The aim is to find the biaxial strain in the (001) plane at which the band gap of ZrO2 (I4_1/amd) reaches 3.751 eV, within 0.030 eV. Calculations with PBE in GPAW are used. The available settings are limited to -1.5, 0, +1.5 and +3 %.

We start at 0 % and obtain 3.920 eV. This lies above the target. To find the direction, a second run is made at +1.5 %, which gives 3.733 eV. This lies within the tolerance, and the search is complete.